For NbO2 (I4_1/a), we look for the biaxial strain in the (001) plane at which the density equals 5.58 g/cm³ within a tolerance of 0.01 g/cm³. The answer is found by running MACE-MPA-0 calculations in MACE at several settings. Calculations in this data set can be run only at -1.5, -0.75, 0, +0.75 and +1.5 %, and no intermediate settings are available.

Starting at 0 %, the value obtained is 5.66 g/cm³. The value so far was too high, and since stretching a crystal usually lowers its density, the search moved to +1.5 %, which gave 5.58 g/cm³. This is within the tolerance of the target, so the search ended here after two runs.